I looked for a mean nearest-neighbour distance of 2.2380 Å, within 0.0200 Å, among 12 crystals of three elements. Each candidate was calculated in turn, using r2SCAN in the unnamed plane-wave code.

The table lists the mean atomic mass of each candidate. These values were known beforehand.

```
candidate   structure  mean atomic mass (u)
MgHgTe2           R3m                120.02
TiPN3            Amm2                 24.17
TaNbGe2         P-6m2                104.78
NbWC2            Pmm2                 75.19
Si3Ge4Sn   I2_12_12_1                 61.69
ZnCdTe2        Pmn2_1                108.25
AlCuPt2         I-4m2                120.17
Ga3SbN2        Cmc2_1                 59.82
Sr3Si2P4         C2/c                 49.21
Mo2AlC          P-6m2                 57.72
Nb3MoN4          Pmm2                 53.84
Hf3Ta5C8         R-3m                 96.02
```

Among crystals of three elements, a higher mean atomic mass mostly goes with a larger mean nearest-neighbour distance. That guides the choice here. The first candidate was TiPN3. Its mean nearest-neighbour distance came out at 1.6969 Å. The result was below the target. So I went to a higher mean atomic mass and chose NbWC2 (75.19 u). That gave 2.2085 Å. Too low. Next was Hf3Ta5C8, with a higher mean atomic mass of 96.02 u. The result was 2.2500 Å. This one fits, so I stopped here.